The task is to pick out, among 12 crystals of space group P3m1, one with a mean nearest-neighbour distance of 2.72 Å, within 0.02 Å. Each candidate is calculated in turn with MACE-MPA-0 in MACE.

What is known beforehand is the mean atomic mass of each crystal, listed in the table below.

| candidate | mean atomic mass (u) |
|---|---|
| SiGe2Pb3 | 132.49 |
| TaNbC | 95.29 |
| WMoSiC | 79.97 |
| ZrTaAlC | 77.79 |
| GaIn2As2N | 77.20 |
| TiNb2WC4 | 58.20 |
| Zn3SeS2 | 56.54 |
| CoNiCu3Pt | 83.89 |
| Ta3Re7 | 184.63 |
| CaZn5CdPt5 | 121.23 |
| HfTiTaN3 | 74.89 |
| CdZnS2 | 60.48 |

In earlier calculations on crystals of space group P3m1, a higher mean atomic mass has mostly been accompanied by a larger mean nearest-neighbour distance, which gives the search a sensible direction.

1. To start with, CoNiCu3Pt is calculated and gives 2.53 Å.
2. Being too low, the result points towards a higher mean atomic mass, so CaZn5CdPt5 is tried next. Its mean atomic mass is 121.23 u, and it yields 2.67 Å.
3. Joining the last two results with a straight line points to a mean atomic mass of about 134.57 u. Among those still untried, SiGe2Pb3 (132.49 u) is nearest, and its result is 2.72 Å.

That falls inside the tolerance, so this is the crystal the search set out to find.